# The mean nearest-neighbour distance of crystals that contain caesium compared with a target value

The task is to find, among 13 crystals that contain caesium, one with a mean nearest-neighbour distance of 2.86 Å, to within 0.02 Å. Each candidate is calculated separately with revPBE+D3(BJ) in SIESTA 5.4.2. For all candidates the mean atomic mass is known beforehand. The table below gives it.

| candidate | structure | mean atomic mass (u) |
|---|---|---|
| CsGeI3 | P4/mbm | 117 |
| CsKAgSbCl6 | F-43m | 61 |
| Cs2AgSbCl6 | Fm-3m | 71 |
| Cs2IBrO6 | Cm | 57 |
| Cs2SnPbI6 | P4/mmm | 135 |
| CsPbI2Br | Pmmm | 135 |
| Cs2SnPbBr6 | P4/mmm | 107 |
| CsPbI3 | P4/mbm | 144 |
| Cs2SnPbIBr5 | Pmmm | 112 |
| Cs2SnPbI4Br2 | Pmmm | 126 |
| CsKCd2Cl6 | Fm-3m | 61 |
| Cs2O | R-3m | 94 |
| Cs2GePbI6 | P4/m | 131 |

Earlier data on crystals that contain caesium show a tendency that helps here. Those with a higher mean atomic mass mostly also have a larger mean nearest-neighbour distance, and the next candidate is chosen accordingly.

First calculated is Cs2GePbI6, and the result is 3.21 Å. Because this is too high, we try Cs2O, which has a lower mean atomic mass (94 u), and obtain 2.86 Å. The search ends with this crystal, after two runs.